The search concerns 8 films with (010) faces. The aim is to find one with an electron affinity of 2.489 eV ± 0.070 eV, calculating the candidates one at a time with PBE in Quantum ESPRESSO.

Values of the mean nearest-neighbour distance from earlier calculations are given below for all candidates.

\begin{tabular}{lrrr}
\hline
candidate & crystal structure & film & mean nearest-neighbour distance (Å) \\
\hline
Sc2AlInN4(010) & C2/m & 7.9 Å & 2.0560 \\
InAlN2(010) & Pmc2\_1 & 17.4 Å & 1.9610 \\
Na2ZnGeO4(010) & C2/m & 4.5 Å & 1.9568 \\
TiGeO4(010) & Cmmm & 16.3 Å & 1.8962 \\
CaCl2(010) & Pnnm & 6.5 Å & 2.6724 \\
YNbO4(010) & Imm2 & 6.6 Å & 1.9414 \\
Li2TaNbO6(010) & Amm2 & 6.6 Å & 1.8778 \\
Y2O3(010) & Pbcn & 11.6 Å & 2.2107 \\
\hline
\end{tabular}

For films with (010) faces, earlier results indicate that the electron affinity is mostly smaller where the mean nearest-neighbour distance is larger. This serves as a guide.

Starting with Li2TaNbO6(010), the result is 3.833 eV. This is too high, so a crystal with a larger mean nearest-neighbour distance is next: Y2O3(010), with 2.2107 Å. It gives 2.508 eV. This crystal is the one sought, and the search ends.